The question here is which of 9 single layers has an effective electron mass of 0.503 mₑ, within 0.010 mₑ. The effective electron mass is calculated with PBEsol+D3(BJ) in GPAW, one candidate at a time. The crystal structures were relaxed beforehand with a different method, r2SCAN+D3(BJ). The table below lists the band gap for each candidate, taken from earlier calculations.

| candidate | band gap (eV) |
|---|---|
| Bi2Se3 | 0.86 |
| SnSe2 | 0.78 |
| CdI2 | 2.41 |
| InSe | 1.55 |
| CdCl2 | 4.05 |
| BiBr3 | 2.90 |
| BiTeI | 1.56 |
| GeAsSe | 1.96 |
| GaSb3Te2SeS3 | 0.58 |

What helps here is that, for single layers, earlier results show a larger band gap mostly going with a larger effective electron mass. I picked candidates on that basis.

The first candidate was SnSe2, with an effective electron mass of 0.315 mₑ. The value is too low, so the next choice was InSe, whose band gap is larger at 1.55 eV. It came out at 0.173 mₑ. Here the rule of thumb failed: InSe moved the result away from the target. Other things besides the band gap play a part, and the search went on. Since the result is below the target, I moved to a larger band gap and took CdI2 (2.41 eV), which gave 0.466 mₑ. A straight line through the last two results puts the target at a band gap of about 2.52 eV. Of the candidates left, BiBr3 comes nearest, at 2.90 eV, and it gave 0.504 mₑ. Since that is close enough to 0.503 mₑ, this crystal is the one the search was meant to find, and the search ends after four runs.